## Matching a wanted maximum zone-centre phonon frequency without LO shift within crystals of space group C2/m

The target is a maximum zone-centre phonon frequency without LO shift of 363.33 cm⁻¹, within 20.00 cm⁻¹. The candidates are 11 crystals of space group C2/m. Each is calculated in turn with MACE-MPA-0 in MACE.

From earlier calculations we have the following volumes per atom.

| candidate | volume per atom (Å³) |
|---|---|
| Al5Ag | 16.6 |
| La2AlNiO6 | 11.6 |
| Sc3AlN4 | 10.8 |
| YTaO4 | 15.7 |
| BaZrAl8 | 20.8 |
| Ti2W3Si4 | 14.5 |
| Sc2Ti2S7 | 24.0 |
| TaInN2O | 12.4 |
| Sc5B2N7 | 11.2 |
| Zr3Ti2O10 | 11.0 |
| YAlSi2O7 | 11.3 |

We limit the rule to crystals of space group C2/m. For these, earlier results show that a larger volume per atom mostly means a lower maximum zone-centre phonon frequency without LO shift. The next candidate is chosen accordingly.

First candidate: TaInN2O, with a maximum zone-centre phonon frequency without LO shift of 806.12 cm⁻¹.

The value is too high. We choose BaZrAl8, whose volume per atom is larger, at 20.8 Å³. It returns 361.83 cm⁻¹.

This crystal is the one we were looking for. The search ends.